## Searching crystals of space group R-3 for a target minimum direct gap

Among 13 crystals of space group R-3, we seek one whose minimum direct gap is 4.8 eV, within 0.2 eV. Calculations with PBE0@PBE in GPAW check the candidates one at a time. Before these calculations, the structures had been relaxed with PBEsol. One property is known from the start: the mean atomic mass. The table lists it for every candidate.

```json
[
  {"candidate": "LiBrF6", "mean atomic mass (u)": 25.1},
  {"candidate": "LiBiCl6", "mean atomic mass (u)": 53.6},
  {"candidate": "MgSiO3", "mean atomic mass (u)": 20.1},
  {"candidate": "RbBrF6", "mean atomic mass (u)": 34.9},
  {"candidate": "CdPtF6", "mean atomic mass (u)": 52.7},
  {"candidate": "CdPdF6", "mean atomic mass (u)": 41.6},
  {"candidate": "MgSnB2O6", "mean atomic mass (u)": 26.1},
  {"candidate": "CaMgC2O6", "mean atomic mass (u)": 18.4},
  {"candidate": "GaInO3", "mean atomic mass (u)": 46.5},
  {"candidate": "MgGeO3", "mean atomic mass (u)": 29.0},
  {"candidate": "CsSbF6", "mean atomic mass (u)": 46.1},
  {"candidate": "Li2TaNbO6", "mean atomic mass (u)": 38.4},
  {"candidate": "AlGaO3", "mean atomic mass (u)": 28.9}
]
```

Earlier results for crystals of space group R-3 show a pattern. Those with a higher mean atomic mass mostly have a smaller minimum direct gap. This guides the choice of the next candidate.

1. For MgGeO3, the first candidate, the minimum direct gap is 6.6 eV.
2. Too high. CdPdF6 has a higher mean atomic mass, namely 41.6 u, so it comes next. It gives 4.8 eV.

The result is within the tolerance of the target value. This crystal is the answer.